For CaBr2 (rutile), the strain along [110] under uniaxial stress is varied until the mean nearest-neighbour distance reaches 2.8541 Å within 0.0008 Å. All runs use PBEsol in VASP. The set of permitted settings is limited to -2, -1, 0, +1 and +2 %.

The initial run is made at -1 % and gives 2.8649 Å. The current value is too high. Since stretching a crystal usually moves its atoms apart, the next run uses -2 %, which gives 2.8537 Å. That lies within the tolerance, which ends the search.